Among 14 crystals that contain hafnium, I looked for one with a mean nearest-neighbour distance of 2.0998 Å, within 0.0400 Å, calculating the mean nearest-neighbour distance with PBE in VASP for one candidate at a time.

Each candidate's mean atomic mass, known in advance, is given below:

```
candidate      structure  mean atomic mass (u)
HfTiN2              C2/m                 63.59
HfMo3N4             P2/m                 65.30
Zr2HfGe3O9         P-3m1                 48.19
Ba4ZrHf2TiO12       I4mm                 61.87
ZrHfCo6B            P4mm                 70.46
Hf2Cd             I4/mmm                156.46
HfCdSi2O7             C2                 41.73
Hf3SnO8            P-4m2                 65.18
HfTiNbN3            I4mm                 60.21
HfGeO4              P2_1                 52.52
HfTiO4              P2_1                 48.39
ZrHfAlNi           F-43m                 88.85
ZrHfO4          I4_1/amd                 55.62
ZrHfTi3N5           Imm2                 48.34
```

Among crystals that contain hafnium, a higher mean atomic mass has mostly gone together with a larger mean nearest-neighbour distance in earlier results, and this guided the search. Starting with ZrHfO4, I obtained a mean nearest-neighbour distance of 2.2017 Å. As the value was too high, I moved to Zr2HfGe3O9, whose mean atomic mass of 48.19 u is lower. It gave 2.0848 Å. This is the crystal sought. The search took two runs in total.